For PtSi2 (Pnnm), the question is what share of Pt replaced by Pd gives a lattice parameter b of 6.049 Å, within 0.005 Å. Runs at different settings were calculated in the unnamed code with r2SCAN. Calculations can only be carried out at the following settings: 0, 25, 50, 75 and 100 %.

The search starts at 100 %, where the result is 5.952 Å. Since the first result was too low and it came from the setting at the very end of the range, the search had to move in the only direction left. This led to 75 %, which gave 5.985 Å. The last two results suggest, using a straight line, that the target lies at about 27 %. The run at 25 %, the nearest available setting, gives 6.026 Å. The change went the right way without reaching the target. Going further, to 0 %, gives 6.047 Å. The result is within the tolerance, so the search is complete after four runs.

All of these runs are collected in the following table, in the order they were carried out.

```
share replaced (%)  b (Å)
100                 5.952
75                  5.985
25                  6.026
0                   6.047
```